Calculations with PET-OMat-S in UPET 0.3.1 determine at which biaxial strain in the (010) plane the density of Ag5PS4Cl2 (Amm2) reaches 4.729 g/cm³, to within 0.008 g/cm³. The accessible settings are limited to -1.6, -0.8, 0, +0.8 and +1.6 %.

The search starts at 0 %, which gives 4.813 g/cm³. It is known that stretching a crystal usually lowers its density. The value so far is too high, so the search continues with +0.8 %, which yields 4.773 g/cm³. Drawing a straight line through the last two points puts the target near +1.68 %. At +1.6 %, the nearest available setting, the value is 4.727 g/cm³. The value falls within the tolerance, and no further runs are needed.